Screening crystals of space group P-3m1 by mean nearest-neighbour distance

The task: among 9 crystals of space group P-3m1, find one with a mean nearest-neighbour distance of 2.18 Å, within 0.04 Å. Each candidate is calculated in turn with PET-MAD-S 1.6 in UPET. Known beforehand is the mean atomic mass of each candidate:

```
candidate,mean atomic mass (u)
NbAl2Ru3,75.01
TiTa,114.41
HfW2MoN4,87.27
Hg6Te5Se,160.04
AgAuPd6Sn4,118.18
Re2MoO9,51.03
Ti2TaC3,52.12
CaAl2Si2,30.04
AlGa2InO6,37.72
```

For crystals of space group P-3m1, earlier results help. When the mean atomic mass is higher, the mean nearest-neighbour distance is mostly larger as well. The choice follows this trend. The search begins with AlGa2InO6. It gives 1.96 Å. Too low. We move to a higher mean atomic mass and pick Re2MoO9 (51.03 u). The result is 1.86 Å. The result for Re2MoO9 moved away from the target. The rule of thumb failed here. Mean atomic mass is not all that counts. The search goes on. To bring the value up, NbAl2Ru3 with a higher mean atomic mass (75.01 u) is calculated next: 2.61 Å. The linear estimate is a mean atomic mass of about 61.26 u. Nearest among the rest is Ti2TaC3, with 52.12 u. Its result is 2.19 Å. It meets the tolerance. This crystal is the answer, found after four runs.